**Search among crystals that contain cobalt for a set mean nearest-neighbour distance**

This entry records a search among 10 crystals that contain cobalt for one with a mean nearest-neighbour distance of 2.4942 Å, within 0.0200 Å. Candidates are calculated one after another with SevenNet-0, using SevenNet. The mean atomic mass of each candidate is already known and is listed below.

```
candidate     structure  mean atomic mass (u)
TiMnCo4Sn2       P4/nmm                    72
Co2Ni2RuSi10       I4mm                    41
CoNi2RuSi8           Cm                    42
CoNiSi2            Pmm2                    43
Sr2CoCuO6        P4/mmm                    39
VFeCoSi           F-43m                    48
CoNiPt4Ru2         R-3m                   138
AlCo              P2_13                    43
MnCoB2           Pmc2_1                    34
Co3Ir5Mo8          Fmm2                   119
```

Earlier results for crystals that contain cobalt show that those with a higher mean atomic mass mostly have a larger mean nearest-neighbour distance, which guides the choice of candidate.

First, Co2Ni2RuSi10 is calculated: 2.3406 Å. As the result is too low, the search moves to a higher mean atomic mass, choosing TiMnCo4Sn2 (72 u). This gives 2.6022 Å. A straight line through the last two results puts the target at a mean atomic mass of about 59 u. Of the candidates left, VFeCoSi comes nearest (48 u), and it gives 2.4510 Å. Search closed after three runs. On the evidence gathered, the wanted mean atomic mass should lie between 48 u and 72 u. None of the candidates not yet calculated falls in that window. Of those calculated, VFeCoSi came nearest, at 2.4510 Å.